Search over pressure for a wanted lattice parameter c of ScAlO3 (I4/mcm)

Here the pressure is varied until the calculated lattice parameter c of ScAlO3 (I4/mcm) lies within 0.004 Å of 7.166 Å. All runs use WC in SIESTA 5.4.2. Runs are possible only at the following settings: 0, 4, 8 and 16 GPa.

A first calculation at 0 GPa yields 7.190 Å.

The latest result is too high. The next setting is taken from the side indicated by the fact that pressure usually shortens the lattice parameters, so the search proceeds to 4 GPa, where the value is 7.169 Å.

This meets the target within the allowed tolerance, and the search ends with two runs in total.